At which pressure does the volume per atom of Si3Ge5 (P3m1) reach 22.88 Å³, within 0.03 Å³? I answer this question with GFN1-xTB calculations in tblite. I can only run the calculation at the following settings: 0, 0.5, 1, 1.5 and 2 GPa.

The first run, at 0 GPa, gives 23.45 Å³. My result is too high at this point. Since pressure lowers the volume per atom, the next setting should be 0.5 GPa. It gives 23.30 Å³. A straight line through the last two runs reaches the target at about 1.90 GPa. The nearest setting available is 2 GPa, which gives 22.87 Å³. With this I have reached 22.88 Å³ within the tolerance, after three runs in all.